For Ag2HgSiTeSe3 (Cm), runs with PBEsol in VASP 6.6.1 were used to locate the biaxial strain in the (010) plane that gives a volume per atom of 26.055 Å³ ± 0.030 Å³. Results exist for the settings -1.5, -0.75, 0, +0.75 and +1.5 % only. Intermediate settings were not computed.

The run at 0 %, the first of the series, gives 26.375 Å³. As stretching a crystal usually gives it more volume, and the value obtained so far was too high, the search continued with −0.75 %. The result was 26.207 Å³.

On a straight line through the last two results, the target lies at approximately −1.43 %. At −1.5 %, the closest available setting, the value is 26.044 Å³. With this result the target of 26.055 Å³ is met within the tolerance, and the search ends.

For reference, every run described above is collected in the table below, in chronological order.

```
strain (%)  volume per atom (Å³)
0                         26.375
−0.75                     26.207
−1.5                      26.044
```